# Pressure as a control parameter for the lattice parameter a of Al2O3 (R-3c)

This section determines which pressure brings the lattice parameter a of Al2O3 (R-3c) to 4.67 Å within 0.01 Å, using LDA in CP2K. Calculations are available only at 0, 5, 10 and 15 GPa.

The first run, at 15 GPa, gives 4.64 Å. It is known that pressure usually shortens the lattice parameters. Given a result that is too low, the search continued with 5 GPa, which gave 4.70 Å. A straight line through the previous two results crosses the target at about 10.0 GPa. Taking the nearest available setting, 10 GPa, yields 4.67 Å. The result is close enough to 4.67 Å to lie within the tolerance, so the search stops here.